At which biaxial strain in the (001) plane does the effective hole mass of TiO2 (rutile) reach 3.875 mₑ, within 0.090 mₑ? PBEsol calculations in VASP 6.6.1 answer this. Only -1.5, -0.75, 0 and +0.75 % are available as settings for the runs.

At 0 %, the first result is 2.893 mₑ. The result is below the target, and the direction to move is not yet known. A run at -1.5 % gives 2.064 mₑ. Since the step went the wrong way, +0.75 % on the other side is next. It gives 3.877 mₑ. That meets the target 3.875 mₑ within the tolerance. Search complete after three runs.